# The biaxial strain in the (001) plane required for a set volume per atom in Ba2ZrTiO6 (P4mm)

The task is to determine the biaxial strain in the (001) plane that brings the volume per atom of Ba2ZrTiO6 (P4mm) to 13.720 Å³, allowing a deviation of 0.050 Å³. Each run is a PBEsol calculation in CP2K 2026.2. Consider only -3, -1.5, 0, +1.5 and +3 %, since runs at any other setting are not possible here.

A first calculation at 0 % gives 13.980 Å³.

The current result is too high. It is known that stretching a crystal usually gives it more volume. The search therefore moves to -1.5 %, which gives 13.741 Å³. Since this agrees with the target 13.720 Å³ within the tolerance, the search stops here.